Search over strain along [111] under uniaxial stress for a target volume per atom in BP (zinc blende)

At what strain along [111] under uniaxial stress does the volume per atom of BP (zinc blende) come to 11.596 Å³, within 0.010 Å³? To answer this, we carried out PBEsol calculations with Quantum ESPRESSO 7.5. The setting can take only the values -0.75, 0, +0.75 and +1.5 %, and no other values were available for the calculations.

The first run, at 0 %, gives 11.527 Å³. Our value is too low. We know that stretching a crystal usually gives it more volume, so the next setting to try is +1.5 %, and it yields 11.669 Å³. The linear estimate based on the last two runs is about +0.73 %. At +0.75 %, the nearest setting available, the result is 11.597 Å³. This is within the tolerance, so the search is complete.